Using rev-vdW-DF2 in CP2K 2026.2, we calculate the minimum direct gap of 13 crystals of space group C2/m one by one until one reaches 0.70 eV, within 0.07 eV. Before these calculations, the structures had been relaxed with another method, PBE+D3(BJ).

Before the search begins, the mean atomic mass is already available for every candidate, as shown below.

| candidate | mean atomic mass (u) |
|---|---|
| PtSnSe2S2 | 89 |
| ZrHf2Se6 | 102 |
| Li2Nb4O11 | 33 |
| Hf3Se2S4 | 91 |
| As2Se3 | 77 |
| WMoSe4 | 99 |
| ZrHf2Se2S4 | 82 |
| ZnPS3 | 39 |
| PtSnS4 | 74 |
| Zr2HfS6 | 61 |
| Pt2SnSe6 | 109 |
| ZrHfN2Cl2 | 61 |
| ZrHfS4 | 66 |

Earlier data on crystals of space group C2/m show a tendency that helps here. Those with a higher mean atomic mass mostly have a smaller minimum direct gap, and the next candidate is chosen accordingly.

First calculated is Zr2HfS6, and the result is 0.89 eV.

That is too high, so the next candidate has a higher mean atomic mass: ZrHfS4, with 66 u. It gives 0.73 eV.

This crystal meets the target of 0.70 eV, and the search stops after two runs.